The question here is which of 8 crystals that contain oxygen has an electronic permittivity of 4.1, to within 0.1. I calculated the electronic permittivity of the candidates one after another with r2SCAN, using the unnamed code.

From earlier calculations, I compiled the minimum direct gap of all candidates, as listed below.

```
candidate    structure  minimum direct gap (eV)
SrHfO3            R-3c                      4.7
BeO        zinc blende                      8.5
Pb2SO5            C2/m                      3.7
Li3VO4          Pmn2_1                      4.5
NbInO4            P2/c                      3.9
KTaO3              R-3                      5.2
Ba2GeO4         I4/mmm                      3.6
MoPb2O5           C2/m                      3.3
```

Among crystals that contain oxygen, a larger minimum direct gap has in earlier calculations mostly gone together with a lower electronic permittivity, and I relied on this to choose the next candidate.

My first calculation was for Li3VO4, giving 3.1. The value falls short of the target. I therefore chose a candidate with a smaller minimum direct gap, namely MoPb2O5 (3.3 eV), and obtained 4.4. Drawing a straight line through the two most recent points, I expect the target at a minimum direct gap of roughly 3.6 eV. I therefore calculated Ba2GeO4, whose minimum direct gap of 3.6 eV is the closest left, and obtained 4.1. This agrees with 4.1 within the tolerance, so no further candidates needed to be examined.